**Searching crystals that contain magnesium for a target density**

Among 11 crystals that contain magnesium, we look for one with a density of 4.89 g/cm³ within 0.10 g/cm³, calculating the density with revPBE+D3(BJ) in CP2K 2026.2 for one candidate at a time. We start from the known mean atomic mass of the candidates, listed below.

<table>
<tr><th>candidate</th><th>structure</th><th>mean atomic mass (u)</th></tr>
<tr><td>Mg5TeSe4</td><td>I-4m2</td><td>56.5</td></tr>
<tr><td>MgF2</td><td>rutile</td><td>20.8</td></tr>
<tr><td>Mg3ZnO4</td><td>Pm-3m</td><td>25.3</td></tr>
<tr><td>MgZn4O5</td><td>R3m</td><td>36.6</td></tr>
<tr><td>MgF2</td><td>Imma</td><td>20.8</td></tr>
<tr><td>MgCdS2</td><td>P4/mmm</td><td>50.2</td></tr>
<tr><td>MgS2</td><td>R-3m</td><td>29.5</td></tr>
<tr><td>MgZnCd2Te4</td><td>I-4</td><td>103.1</td></tr>
<tr><td>MgGeO3</td><td>R-3</td><td>29.0</td></tr>
<tr><td>MgCdTe2</td><td>I-42d</td><td>98.0</td></tr>
<tr><td>MgSiO3</td><td>C2/m</td><td>20.1</td></tr>
</table>

The choice follows a trend from earlier results for crystals that contain magnesium: where the mean atomic mass is higher, the density is mostly higher as well.

1. The search starts at MgCdS2, whose density is 4.48 g/cm³.
2. The value falls short of the target, so we move to Mg5TeSe4, whose mean atomic mass of 56.5 u is higher. It gives 3.46 g/cm³.
3. For Mg5TeSe4, the result departs from the target despite the rule of thumb. The mean atomic mass alone does not determine the outcome. To bring the result up, we take a crystal with a higher mean atomic mass, namely MgCdTe2 at 98.0 u. Its result is 4.85 g/cm³.

The result matches the target within the tolerance, which identifies this crystal as the one sought.